### A search over the biaxial strain in the (100) plane for the density of Cu3Pt (C2/m)

This section determines the biaxial strain in the (100) plane for which Cu3Pt (C2/m) attains a density of 12.89 g/cm³, to within 0.02 g/cm³, using PBEsol calculations in CP2K. Only the settings -2.25, -1.5, -0.75 and 0 % are available for the runs.

The first calculation, at 0 %, gives 12.77 g/cm³. Stretching a crystal usually lowers its density, as is known from physics. With the current value too low, this fixes the side on which the next setting lies, and -1.5 % was therefore run. Its result was 13.01 g/cm³. A straight line through the last two results reaches the target at about -0.75 %. The nearest available setting is -0.75 %, which gives 12.89 g/cm³. This is close enough to the target to end the search, which took three runs in total.